We are looking for a maximum zone-centre phonon frequency without LO shift of 626 cm⁻¹, within 30 cm⁻¹, among 14 crystals that contain tungsten. The maximum zone-centre phonon frequency without LO shift is calculated for one crystal at a time, with PET-MAD-S 1.6 in UPET 0.3.1.

The table below lists the mean nearest-neighbour distance of each candidate, known from earlier calculations.

```
candidate  structure  mean nearest-neighbour distance (Å)
TaWMoAs3        Amm2                                2.570
W6C5            C2/m                                2.147
Ti4WC2N3         R3m                                2.124
IrWGe2       Heusler                                2.663
Li2HfWSe6         R3                                2.485
TaWMoN3         P3m1                                2.168
ReWMoSe9        P3m1                                2.298
TiWC2           Pmm2                                2.177
WMo3N4          Fmm2                                2.168
WPbO5             Pm                                1.921
TaW2Mo2           Cm                                2.744
W2TeO9          Cmmm                                1.899
Ti3TaW4         Cmmm                                2.733
Ta3W5          Im-3m                                2.784
```

To choose the next candidate, we use a trend from earlier results for crystals that contain tungsten: where the mean nearest-neighbour distance is larger, the maximum zone-centre phonon frequency without LO shift is mostly lower. Our first calculation is for TaWMoAs3, and it gives a maximum zone-centre phonon frequency without LO shift of 275 cm⁻¹. Being below the target, the result points to a smaller mean nearest-neighbour distance. For W6C5 (mean nearest-neighbour distance 2.147 Å), the calculation gave 735 cm⁻¹. The last two results define a straight line that meets the target at a mean nearest-neighbour distance of around 2.247 Å. The nearest remaining crystal is ReWMoSe9 (2.298 Å), which gives 307 cm⁻¹. A linear estimate from the last two results suggests a mean nearest-neighbour distance of roughly 2.185 Å. We take TiWC2, whose mean nearest-neighbour distance of 2.177 Å is nearest, and get 624 cm⁻¹. This crystal fits the target, and the search is done.